# The search for a specified maximum zone-centre phonon frequency without LO shift among crystals of space group Fmm2

The task is to find, among 10 crystals of space group Fmm2, a crystal whose maximum zone-centre phonon frequency without LO shift is 253.51 cm⁻¹, with a tolerance of 20.00 cm⁻¹. Each candidate is calculated in turn using PET-OMat-S in UPET 0.3.1. The following table shows the mean nearest-neighbour distance of the candidates, as found in earlier calculations.

| candidate | mean nearest-neighbour distance (Å) |
|---|---|
| PtRh7 | 2.71 |
| Cs2Au2Br5Cl | 2.75 |
| Ca2Hf2S3O3 | 2.26 |
| NiCuIr | 2.48 |
| Cs2Cu2IBr5 | 2.71 |
| Si2Ge3Pb2C | 2.23 |
| Ga2Tl2Te3Se | 2.79 |
| Al3Cu2Ir | 2.44 |
| Zn2Hg2TeSe3 | 2.58 |
| Mn2Fe2Ni | 2.43 |

Since earlier results for crystals of space group Fmm2 show the maximum zone-centre phonon frequency without LO shift mostly to be lower when the mean nearest-neighbour distance is larger, the candidates are chosen with this in mind.

The first candidate is Ca2Hf2S3O3, whose maximum zone-centre phonon frequency without LO shift comes out as 709.56 cm⁻¹. The result is above the target. We therefore move to a larger mean nearest-neighbour distance and take PtRh7 (2.71 Å), which gives 234.57 cm⁻¹. The result fits the target, so this is the crystal in question. In all, two runs were made.